Tuning the density of HfTiO4 (I4_1md) by means of the strain along [001] under uniaxial stress

This workflow searches for the strain along [001] under uniaxial stress that brings the density of HfTiO4 (I4_1md) to 6.94 g/cm³ (tolerance 0.01 g/cm³). Each run is an r2SCAN calculation in the unnamed plane-wave code. The workflow supports runs at the following settings only: 0, +1.2, +2.4 and +3.6 %.

At 0 %, the initial run yields 7.00 g/cm³.
Because stretching a crystal usually lowers its density and the current value is too high, the workflow selects +1.2 % as the next setting. It returns 6.97 g/cm³.
A straight line through the last two runs reaches the target at about +2.4 %. The nearest available setting is +2.4 %, which gives 6.94 g/cm³.
That is within the tolerance of the target value, and no further runs are needed.